The aim is to find the biaxial strain in the (100) plane that brings the mean nearest-neighbour distance of ZrHfO4 (P2_1) to 2.0682 Å, within 0.0006 Å. We answer this with PET-OMAD-S in UPET. The available settings are limited to -1.6, -0.8, 0, +0.8 and +1.6 %.

At 0 %, the first calculation yields 2.0735 Å.

We know that stretching a crystal usually moves its atoms apart. As the present value is too high, the search continues with -0.8 % and obtains 2.0698 Å.

The value moves toward the target but does not reach it. We go further, to -1.6 %, and obtain 2.0668 Å.

The search ends without a match. The neighbouring settings -1.6 % and -0.8 % bracket the target of 2.0682 Å, yet both results lie outside the tolerance. -1.6 % comes closest, at 2.0668 Å, and a straight line between the two results crosses the target near -1.23 %.